For ZrTaC2 (Pmm2), the biaxial strain in the (010) plane is sought at which the volume per atom comes to 12.76 Å³, with a tolerance of 0.02 Å³. The runs are PBE calculations performed in VASP. The available runs are restricted to -1, -0.5, 0, +0.5 and +1 %, and no intermediate settings can be computed.

The search begins at 0 %, where the value is 12.58 Å³.
The current value is too low. It is known that stretching a crystal usually gives it more volume. The search therefore moves to +0.5 %, which yields 12.67 Å³.
A straight line through the last two runs reaches the target at about +1.00 %. The nearest available setting, +1 %, gives 12.76 Å³.
The target, 12.76 Å³, is thus reached within the tolerance after three runs.